Among 12 crystals of space group P4/mmm, which one has a volume per atom of 12.740 Å³, within 0.500 Å³? We calculate the volume per atom one candidate at a time with r2SCAN in the unnamed code.

The table below gives the mean atomic mass, which we already have for each candidate.

| candidate | mean atomic mass (u) |
|---|---|
| MgPt2W | 149.6 |
| La2MgTlAg4 | 117.2 |
| AlCu3 | 54.4 |
| Cs2PtCl4 | 86.1 |
| In4CuPd | 104.9 |
| BaNaZr2O6 | 43.9 |
| Sr2MgTeO6 | 42.3 |
| AlRu3Mo2 | 87.0 |
| Si3GeO8 | 23.7 |
| Zr2Hf2C | 110.3 |
| HfSnPb2O6 | 80.8 |
| Al4Ni3Rh | 48.4 |

What guides the choice is a trend in earlier results for crystals of space group P4/mmm: where the mean atomic mass is higher, the volume per atom is mostly larger too.

The first calculation is for BaNaZr2O6, and the result is 14.595 Å³. The result is too high, so a crystal with a lower mean atomic mass comes next: Sr2MgTeO6, with a mean atomic mass of 42.3 u. It gives 12.711 Å³. That matches the target of 12.740 Å³, so this is the crystal the search was after.